Calculations with PBEsol in VASP 6.6.1 were run to find the pressure that brought the lattice parameter a of SiC (P6_3mc) to 3.0589 Å within 0.0020 Å. The calculations could be set up at 0, 2, 4 and 6 GPa and at no other settings.

The first run, at 0 GPa, gave 3.0797 Å. The last result was too high. The next setting, 4 GPa, was chosen on the side indicated by the fact that pressure usually shortens the lattice parameters. It gave 3.0619 Å.

Moving further in the same direction, a run at 6 GPa yielded 3.0535 Å. The search ended without a match. 4 GPa and 6 GPa were adjacent settings whose results bracketed 3.0589 Å, yet both fell outside the tolerance. 4 GPa came closest at 3.0619 Å, and a straight line between the two results reached the target at roughly 4.7 GPa.